For YNiSb (half-Heusler), we are looking for the biaxial strain in the (001) plane that gives a density of 7.471 g/cm³ within 0.020 g/cm³. Each run is an LDA calculation in CP2K 2026.2. Runs are only possible at -3.6, -2.4, -1.2 and 0 %.

The first run, at −2.4 %, gives 7.759 g/cm³. Our current value is too high, and stretching a crystal usually lowers its density. That tells us which side to search, so the next setting was 0 %, giving 7.482 g/cm³. We are now within the tolerance of the target, so no further runs are needed. In total the search took two runs.